## Search over biaxial strain in the (010) plane for the density of LaSc3O6 (Imm2)

LaSc3O6 (Imm2): the biaxial strain in the (010) plane that gives a density of 4.906 g/cm³ within 0.005 g/cm³ is sought. Each run uses SevenNet-0+D3(BJ) in SevenNet. We can compute at -1, -0.5, 0, +0.5 and +1 %, and at no setting in between.

At +1 % the result is 4.855 g/cm³. As stretching a crystal usually lowers its density, a value that is too low calls for a step toward +0.5 %. That run gives 4.882 g/cm³. Drawing a line through the last two results gives about +0.06 %. At 0 % the result is 4.908 g/cm³. Close enough to the target of 4.906 g/cm³. Search finished.